The question is which of 15 films with (110) faces has an ionisation energy of 4.39 eV, to within 0.06 eV. The ionisation energy is calculated for one candidate at a time with GPAW at the revPBE level. Before these calculations, the structures were relaxed using PBE. Earlier calculations give the band gap of each candidate, as listed in the table below.

| candidate | crystal structure | film | band gap (eV) |
|---|---|---|---|
| GaSb(110) | – | 9 Å, Sb at the surface | 0.635 |
| CdSe(110) | zinc blende | 6.6 Å | 1.526 |
| SiO2(110) | C222_1 | 4.4 Å | 5.890 |
| AlCuTe2(110) | I-42d | 4.3 Å | 1.950 |
| CdTe(110) | zinc blende | 9.4 Å | 1.537 |
| InAgS2(110) | I-42d | 8.4 Å | 1.237 |
| Ga2SbP(110) | – | 9 Å, P at the surface | 0.418 |
| GaCuS2(110) | I-42d | 5.7 Å | 1.087 |
| SrCO3(110) | Pnma | 11.2 Å | 3.475 |
| SiGeSn2(110) | C2/m | 18.3 Å, H-capped | 0.389 |
| GaP(110) | zinc blende | 15.6 Å | 1.250 |
| CuInS2(110) | I-42d | 7.9 Å | 0.700 |
| PbTe(110) | rock salt | 9.3 Å | 0.994 |
| TiPtSi(110) | half-Heusler | 10.4 Å | 0.160 |
| CuBr(110) | zinc blende | 10.1 Å | 0.983 |

Which candidate to try is decided with reference to films with (110) faces, for which earlier work shows that a larger band gap is mostly accompanied by a higher ionisation energy.

The first candidate is CdSe(110), whose ionisation energy comes out at 5.57 eV.

As the result exceeds the target, the next candidate should have a smaller band gap. TiPtSi(110), with 0.160 eV, yields 4.06 eV.

On a linear estimate from the last two results, the target corresponds to a band gap of roughly 0.459 eV. The closest remaining candidate is Ga2SbP(110), at 0.418 eV, which yields 4.74 eV.

To lower the result, a candidate with a smaller band gap is needed, and SiGeSn2(110) (0.389 eV) is calculated next, giving 4.34 eV.

The result agrees with the target of 4.39 eV to within the tolerance, so this crystal is the one required.